Matching a target band gap within a set of crystals that contain hafnium

Which of 13 crystals that contain hafnium has a band gap of 1.60 eV, within 0.20 eV? To answer this, we run PBEsol calculations in GPAW, one candidate at a time. The calculations use crystal structures that we relax beforehand with PBE. Before the search, we collect the known mean atomic mass of every candidate in a table.

| candidate | structure | mean atomic mass (u) |
|---|---|---|
| Hf2SnPbO6 | Amm2 | 77.89 |
| Hf2SiGeO8 | I-4 | 48.81 |
| HfTa3Si8 | Amm2 | 78.83 |
| CaHfRu2O6 | R32 | 51.67 |
| ZrHf3O8 | P-43m | 62.89 |
| HfTaNbC3 | P-3m1 | 81.40 |
| HfTaSi2 | Cmmm | 103.90 |
| HfSiGeO6 | P2 | 41.69 |
| HfVSi | half-Heusler | 85.84 |
| HfSnO4 | P2_1/m | 60.20 |
| Zr3Hf2Ti3Si8 | Pmm2 | 62.43 |
| CsScHf2O6 | P4/mmm | 63.08 |
| HfSi2SnO8 | Immm | 40.11 |

Earlier results show a trend for crystals that contain hafnium. When their mean atomic mass is higher, their band gap is mostly smaller, so I let this guide the choice.

The search opens with HfTaSi2, which gives 0.00 eV.

The value falls short of the target. We therefore try HfTaNbC3, which has a lower mean atomic mass of 81.40 u, and obtain 0.00 eV.

Since the last value is too low, the next candidate is CsScHf2O6, with a lower mean atomic mass of 63.08 u. We obtain 1.72 eV.

This matches 1.60 eV within the tolerance, so the search ends here after three runs.